## Crystals that contain aluminium and their shear moduli: finding a match

We're looking among 10 crystals that contain aluminium for one with a shear modulus of 48.0 GPa, give or take 4.0 GPa. Each candidate is calculated with PBEsol in ABINIT 10.8.3, one after the other. We can start from what earlier calculations tell us, namely the formation energy of each candidate:

```
candidate          formation energy (eV/atom)
Al3BP4 (P-43m)                         -0.385
ScAlGaN3 (P3m1)                        -1.182
Y2ScAlN4 (Cmmm)                        -1.556
AlGa2SbP2 (I-4m2)                      -0.308
GaAlSb2 (I-42d)                        -0.120
GaAlP2 (P-4m2)                         -0.491
Li2TiAl (Heusler)                       0.088
AlGaSbP (Pmm2)                         -0.237
ScAlIn2N4 (R-3m)                       -0.698
AlGaB2N4 (Cm)                          -0.883
```

For crystals that contain aluminium, the formation energy and the shear modulus have mostly moved in opposite directions in earlier results: a higher formation energy, a lower shear modulus. That tells us where to look next.

So we try Y2ScAlN4 first, and the shear modulus is 121.3 GPa. We're over the target, so the next candidate should have a higher formation energy. AlGaB2N4 has -0.883 eV/atom, and it comes out at 164.8 GPa. The rule of thumb doesn't hold for AlGaB2N4: the result got further from the target, so other things matter besides the formation energy. We're over the target, so the next candidate should have a higher formation energy. Li2TiAl has 0.088 eV/atom, and it comes out at 49.1 GPa. This is close enough to the target of 48.0 GPa, so the search can stop with this crystal.